The aim is to find the biaxial strain in the (10-10) plane that brings the static permittivity of Ga2O3 (R-3c) to 13.98, within a tolerance of 0.05. The calculations are carried out with PBEsol in the unnamed plane-wave code. Calculations could be carried out only at the following settings: -3.6, -2.4, -1.2 and 0 %.

Starting at 0 %, the calculation yielded 15.00. Because the first run was made at the extreme setting and its result was too high, the search can proceed in one direction only. The run at -2.4 % followed and gave 14.16. The result moved towards the target without reaching it. A run further on, at -3.6 %, gave 13.98. This result falls within the accepted tolerance around the target of 13.98. No further setting was tested.